**Choosing the strain along [001] under uniaxial stress for Mg3ZnO4 (P4/mmm) to reach a set density**

For Mg3ZnO4 (P4/mmm), the aim is a density of 4.53 g/cm³ within 0.01 g/cm³. The strain along [001] under uniaxial stress is varied, and each setting is calculated with revPBE+D3(BJ) in SIESTA. The calculations are restricted to the following settings: -4.5, -3, -1.5 and 0 %.

The initial setting is 0 %, and it gives 4.43 g/cm³. With the value too low, the choice of the next setting follows from the fact that stretching a crystal usually lowers its density. Accordingly, -1.5 % is tried next, and it yields 4.46 g/cm³. Drawing a straight line through the two most recent points gives roughly -5.0 % for the target. The closest setting we can use is -4.5 %, and it yields 4.53 g/cm³. That meets the target: at -4.5 %, the value is 4.53 g/cm³.